# Crystals of 5 elements: selection by band gap

The aim is to find, among 11 crystals of 5 elements, one with a band gap of 1.40 eV to within 0.20 eV. Candidates are calculated one after another using LDA in Quantum ESPRESSO 7.5. Before these calculations, all structures had been relaxed using PBE.

Known values of the mean atomic mass for all candidates appear in the table below.

```
candidate      structure  mean atomic mass (u)
YSc2AlIn2N6           Cm                    43
La2AlPt4Si2Ge       P4mm                   121
ZrHfSiGeO8           I-4                    42
Hf2PdPtSiGe         Pmm2                   127
BaSrMgReO6         F-43m                    53
SrCaHf2O4F4           Pm                    52
HfSiGeSnO8            Cm                    44
ZrSi2GeSn2N8          Pm                    41
NiCuAg2Au4Sn4       C2/m                   133
BaNaGaIn2P4        P-42m                    65
Cs2HgPdI3Cl3        Fmm2                   106
```

For crystals of 5 elements, earlier results indicate that the band gap is mostly smaller where the mean atomic mass is higher. This trend guides the choice. Calculation begins with YSc2AlIn2N6, which gives 1.61 eV. A higher mean atomic mass is needed after this high result, and SrCaHf2O4F4, at 52 u, is calculated next, giving 4.50 eV. With SrCaHf2O4F4, the value moves away from the target despite the rule of thumb, so the mean atomic mass cannot be all that counts. The search proceeds. A higher mean atomic mass is needed after this high result, and Hf2PdPtSiGe, at 127 u, is calculated next, giving 0.70 eV. The last two results, on a straight line, point to a mean atomic mass near 113 u. Among the candidates not yet calculated, Cs2HgPdI3Cl3 (106 u) lies nearest and gives 1.31 eV. In total four runs were needed to find the crystal that was looked for.